Among 12 crystals with the Heusler structure, we look for an elastic constant C12 of 75.99 GPa, allowing 6.00 GPa. Candidates are calculated one after another with PET-OMat-S in UPET 0.3.1.

Earlier calculations provide the following mean nearest-neighbour distances for the candidates.

| candidate | mean nearest-neighbour distance (Å) |
|---|---|
| FeCo2Sn | 2.593 |
| Ni2AgSi | 2.538 |
| TiAlNi2 | 2.549 |
| Mn2CrSn | 2.627 |
| Ta2VOs | 2.745 |
| Al2RhOs | 2.606 |
| Ni2AgGe | 2.584 |
| Ac2ZnSn | 3.476 |
| LiIn2Pt | 2.862 |
| InNi2Ag | 2.674 |
| Sr2NdIn | 3.659 |
| Ni2AgSn | 2.673 |

Since earlier results for crystals with the Heusler structure mostly pair a larger mean nearest-neighbour distance with a lower elastic constant C12, we choose candidates accordingly.

TiAlNi2 comes first, and its elastic constant C12 is 142.90 GPa. The result is above the target. Next is LiIn2Pt, with a larger mean nearest-neighbour distance of 2.862 Å, giving 75.90 GPa. With this result the crystal meets the target of 75.99 GPa, and we stop after two runs.